The biaxial strain in the (001) plane needed for a target mean nearest-neighbour distance in Sr2TiSnO6 (I4/m)

Goal: find the biaxial strain in the (001) plane that brings the mean nearest-neighbour distance of Sr2TiSnO6 (I4/m) to 2.1054 Å, give or take 0.0005 Å. Method: PBEsol, code: CP2K 2026.2. Only -0.5, 0, +0.5 and +1 % are available as settings for a run.

Starting point: 0 %, which gives 2.1010 Å. The current result is too low. It helps to recall that stretching a crystal usually moves its atoms apart. Following that, we moved to +0.5 %, with a result of 2.1037 Å.

A straight line through the last two runs reaches the target at about +0.81 %. The nearest setting we can use is +1 %, and it gives 2.1057 Å. This is within the tolerance, and the search is complete after three runs.